On the biaxial strain in the (100) plane required for a given volume per atom of Ta3WC2N2 (Cm)

The task is to find the biaxial strain in the (100) plane at which the volume per atom of Ta3WC2N2 (Cm) reaches 10.31 Å³, within 0.04 Å³. This is answered by calculations with PET-OMAD-S in UPET 0.3.1. Calculations can be carried out only at the following settings: -2.4, -1.2, 0, +1.2 and +2.4 %.

The first run, at 0 %, gives 10.72 Å³. With the value too high, the choice of the next setting follows from physics: stretching a crystal usually gives it more volume. The run at -1.2 % gives 10.52 Å³. A straight line through the last two runs reaches the target at about -2.5 %. The nearest available setting is -2.4 %, which gives 10.32 Å³. This lies within the tolerance of the target value, and no further runs are needed.

The following table records each of the runs described above, in the order in which they were made.

```
strain (%)  volume per atom (Å³)
0                          10.72
-1.2                       10.52
-2.4                       10.32
```